Which of the 12 crystals that contain tellurium has a density of 6.4 g/cm³, to within 0.1 g/cm³? Calculations with Stillinger-Weber in LAMMPS answer this, taking one candidate at a time. The mean atomic mass of each candidate is already known and is listed below.

| candidate | mean atomic mass (u) |
|---|---|
| Zn3Hg2Te5 (I-4m2) | 124 |
| Zn6Te3SeS2 (P31m) | 77 |
| Cd5TeS4 (I-4m2) | 82 |
| CdHg5Te3S3 (P3m1) | 133 |
| Zn8TeSe3S4 (P3m1) | 63 |
| Zn3CdTeSe2S (Cmm2) | 78 |
| Zn2Cd2TeSe2S (R3m) | 84 |
| Cd4TeSeS2 (R3m) | 90 |
| ZnCd4Te2Se2S (Cm) | 96 |
| Zn4Te3Se (P3m1) | 90 |
| Zn6Te4SeS (C222) | 84 |
| Cd3HgTe2Se2 (Pmm2) | 119 |

Rule from earlier results, limited to crystals that contain tellurium: a higher mean atomic mass mostly goes with a higher density. This rule guides the choice.

The first candidate is Zn4Te3Se, with a density of 5.6 g/cm³. Too low. Next: Cd3HgTe2Se2, with a higher mean atomic mass (119 u). Result: 6.4 g/cm³. This crystal is the one sought, and the search ends after two runs.